For MgZn2Cd2S5 (R3m), the pressure is to be found at which the maximum zone-centre phonon frequency without LO shift equals 386.8 cm⁻¹ to within 2.0 cm⁻¹. The question is answered by calculations with PBE, using the unnamed plane-wave code. No settings other than 0, 2, 4 and 6 GPa were considered in the calculations.

A first run is made at 4 GPa. It gives 401.9 cm⁻¹. This is too high, and the direction cannot be told from one run, so a second run is made at 0 GPa, giving 371.1 cm⁻¹.

A linear estimate through the last two results gives about 2.0 GPa. The closest available setting, 2 GPa, is used next and yields 387.0 cm⁻¹. The target 386.8 cm⁻¹ is thereby reached within the tolerance, and no further runs were made.